The task is to determine the biaxial strain in the (010) plane that brings the density of ReMo3S8 (Pmm2) to 5.571 g/cm³ ± 0.010 g/cm³, by calculations with rev-vdW-DF2 in VASP 6.6.1. Calculations are available only at -1.6, -0.8, 0, +0.8 and +1.6 %.

Starting at 0 %, the calculation returns 5.697 g/cm³. So far the result is too high. It is known that stretching a crystal usually lowers its density. The search therefore moves to +1.6 %, which gives 5.566 g/cm³. The search ends here, after two runs. The result is within the tolerance.